This section finds the biaxial strain in the (100) plane at which MoO3 (Cmcm) has an in-plane stress of 1.250 GPa, within 0.300 GPa. The runs use rev-vdW-DF2 in VASP 6.6.1. The calculations cover only the settings -1.6, -0.8, +0.8 and +1.6 %.

At +1.6 %, the first run gives 2.713 GPa.

The next run uses +0.8 % and gives 1.407 GPa. This choice follows from the last result, which was too high, and from the fact that more stretching needs more tensile stress. With 1.407 GPa at +0.8 %, the target of 1.250 GPa is reached.